At which biaxial strain in the plane normal to [111] does the volume per atom of SnTe (rock salt) reach 32.89 Å³, within 0.04 Å³? Calculations with r2SCAN in the unnamed plane-wave code answer this. Only the settings 0, +0.42, +0.83, +1.25, +1.67, +2.08 and +2.5 % are available for calculation.

The search opens at 0 % with a result of 32.30 Å³. So far the result is too low, and physics points the way: stretching a crystal usually gives it more volume. The search therefore tries +1.25 % and obtains 32.73 Å³. A linear estimate places the target around +1.72 %. We take the nearest setting, +1.67 %, and obtain 32.88 Å³. That is within the tolerance, so the search stops here.